Using Quantum ESPRESSO 7.5 with PBEsol, we search for the biaxial strain in the (001) plane that brings the density of Sc3In2N5 (I4/mmm) to 5.966 g/cm³ within 0.010 g/cm³. Calculations are available only at 0, +1, +2 and +3 %.

A first calculation at +1 % yields 6.076 g/cm³. With the value too high, the next step follows from physics: stretching a crystal usually lowers its density. Hence +2 %, giving 6.002 g/cm³. Continuing beyond the last setting to +3 % gives 5.928 g/cm³. No available setting reaches the target of 5.966 g/cm³ within tolerance. The results for the neighbours +2 % and +3 % lie on either side, with +2 % closest at 6.002 g/cm³. A straight line between them meets the target at about +2.5 %.